At which share of Cd replaced by Hg does YCd (CsCl type) have a transverse speed of sound of 1.75 km/s, to within 0.02 km/s? We address this with PBEsol calculations in VASP. The set of possible settings was limited to 0, 25, 50 and 75 %.

We begin at 25 %. The result is 1.95 km/s. The value is too high. A single run cannot show the trend, so we also run at 75 %. That gives 1.75 km/s. The tolerance is met, and the search stops after two runs.